**Target volume per atom of NiCu9Pt2 (Cmmm): search over biaxial strain in the (001) plane**

Sought: the biaxial strain in the (001) plane that gives NiCu9Pt2 (Cmmm) a volume per atom of 11.923 Å³, within 0.008 Å³. All runs were made with PBEsol in the unnamed plane-wave code. No settings other than 0, +1.5, +3 and +4.5 % were considered in the calculations.

A first run is made at +1.5 %. It gives 11.992 Å³. The next run used 0 %, which gave 11.922 Å³. This setting was chosen on the side indicated by physics, since stretching a crystal usually gives it more volume and the preceding value was too high. This value lies within the tolerance, so the search was concluded after two runs. By interpolation between the runs, a value of exactly 11.923 Å³ corresponds to about +0.02 %.